Which of 11 crystals that contain nitrogen has a Debye temperature of 394.18 K, within 10.00 K? We calculate the Debye temperature for one candidate at a time, with PET-MAD-S 1.6 in UPET. The volume per atom of each candidate is known from earlier calculations:

```
candidate   structure  volume per atom (Å³)
YAlN2           P-4m2                 13.99
AlIn4As3N2         C2                 20.99
MgGePb2N4         I-4                 15.27
YScIn2N4         P3m1                 15.78
ZrWN           P4/nmm                 14.16
Ta4CN            P312                 13.55
TiWN2            Pmm2                  9.86
Nb2Si2CN         P4mm                 11.59
Hf2NbVN4        P-6m2                 10.54
ZrHfTi2N4        R-3m                 10.73
LiScNCl           R3m                 14.06
```

Earlier results for crystals that contain nitrogen show that those with a larger volume per atom mostly have a lower Debye temperature. This guides the choice.

Starting with MgGePb2N4, we obtain a Debye temperature of 236.98 K. The value falls short, so we choose a smaller volume per atom. Nb2Si2CN, with 11.59 Å³, gives 569.41 K. A straight line through the last two results meets the target at a volume per atom of about 13.53 Å³, so we calculate Ta4CN, the nearest remaining at 13.55 Å³, and get 398.85 K. This is the crystal that was looked for, and the search ends.